### Finding the pressure that gives Pd3Pt5Si8 (Pm) a chosen mean nearest-neighbour distance

For Pd3Pt5Si8 (Pm), the question is which pressure gives a mean nearest-neighbour distance of 2.4200 Å within 0.0006 Å. It is answered with PBEsol calculations, run in VASP. For this question the available settings are 0, 1.5, 3 and 4.5 GPa. No other values can be computed.

The search starts at 0 GPa, with a result of 2.4249 Å. It is known that pressure usually brings the atoms closer together. As the value obtained so far is too high, the search moves to 3 GPa, and the result there is 2.4189 Å. The runs at 0 GPa and 3 GPa bracket the target. The next run, at 1.5 GPa, gives 2.4218 Å. Between 1.5 GPa and 3 GPa, two neighbouring settings, the result passes the target of 2.4200 Å, yet neither run lands within the tolerance. The best available setting is 3 GPa, which gives 2.4189 Å. Joining the two results with a straight line suggests about 2.4 GPa.